The task is to find a crystal with a maximum zone-centre phonon frequency without LO shift of 148 cm⁻¹, within 30 cm⁻¹. There are 13 crystals of four elements to choose from. We calculate them one by one with MACE-MPA-0 in MACE.

The table gives the known mean atomic mass of each candidate.

| candidate | structure | mean atomic mass (u) |
|---|---|---|
| Ta6MnCoC8 | C2/m | 81.0 |
| Ba2NbBiO6 | I4/m | 67.3 |
| Ba2GeSnO6 | P4/mmm | 56.2 |
| Ba2NbAlO6 | Fm-3m | 49.1 |
| AlCoCuIr | F-43m | 85.4 |
| Zr6NbGeO16 | C2 | 40.4 |
| BaZr2PbO6 | Amm2 | 62.3 |
| Y2ZrSiO7 | Cm | 37.2 |
| NbAlCuPt | F-43m | 94.6 |
| LuZnAlPd | F-43m | 93.4 |
| Mg2Co3Ni3C2 | P-4m2 | 42.6 |
| AlIn2RuO6 | R-3 | 45.4 |
| Hg5PbTe5Se | P3m1 | 160.6 |

Among crystals of four elements, a higher mean atomic mass mostly goes with a lower maximum zone-centre phonon frequency without LO shift. Earlier results show this. It guides our choice.

We begin with Zr6NbGeO16 and obtain 746 cm⁻¹. The value is above the target. Next comes NbAlCuPt, whose mean atomic mass is higher at 94.6 u. The result is 251 cm⁻¹. The result is too high. A crystal with a higher mean atomic mass should help. We choose Hg5PbTe5Se, at 160.6 u, and get 138 cm⁻¹. We have found a match. Hg5PbTe5Se gives 138 cm⁻¹.